The task was to find the thickness of a film with (10-10) faces that brought the ionisation energy of CdTe (wurtzite) to 5.407 eV, within 0.005 eV. Each run was an LDA calculation done in VASP. We restricted ourselves to 3.9, 7.9, 11.8 and 15.7 Å, because no calculations could be carried out at any other setting.

The first run, at 3.9 Å, gave 5.474 eV. We had started at one end of the range, and the result there was already too high. Because no setting lay further out on that side, the search could only continue in the other direction. The next run used 7.9 Å and returned 5.410 eV. The value lay within the tolerance, and the search was complete after two runs.